Calculations with PET-OMat-S in UPET are used to find the share of Ga replaced by In at which GaAlP2 (R3m) has a mean nearest-neighbour distance of 2.4072 Å, to within 0.0020 Å. No settings other than 0, 33.3, 66.7 and 100 % were considered in the runs.

Starting at 0 %, a value of 2.3829 Å is obtained. The first run was made at the extreme setting and gave a value that is too low, so only settings on one side remain. The next run, at 33.3 %, gives 2.3932 Å. Linear estimation from the last two results gives about 79 %. At 66.7 %, the nearest setting available, 2.4072 Å is obtained. This result lies within the tolerance, so no further runs are made.